# Searching crystals that contain titanium for a target refractive index

This section looks for a crystal among 8 crystals that contain titanium whose refractive index is 1.86, within 0.03. Candidates are calculated one after another with PBE in VASP 6.6.1. For each candidate, the band gap is already known from earlier calculations:

```
candidate     structure  band gap (eV)
BaTiAlBO6            R3           3.77
Ba2Zr2TiPbO9       P3m1           2.56
ScTiTaO6         P4_2nm           2.29
BaSrTi2O6        P4/mmm           1.75
LaTiBiO6           P312           1.64
K3TiF7           P4/mbm           3.19
KLaTi2O6           Pmm2           2.13
Hf3TiO8           P-43m           3.36
```

Among crystals that contain titanium, a larger band gap has mostly gone with a lower refractive index in earlier results, and the search uses this as a guide. The first candidate is LaTiBiO6, and its refractive index comes out as 2.37. The result exceeds the target. Moving to a larger band gap, the next candidate is Ba2Zr2TiPbO9 (2.56 eV), which gives 2.41. The result for Ba2Zr2TiPbO9 moved away from the target, against the rule of thumb, so band gap is not all that counts. The search goes on. With the result too high, BaTiAlBO6 follows, having a larger band gap of 3.77 eV. It gives 1.85. That makes it the crystal sought, and the search stops after three runs.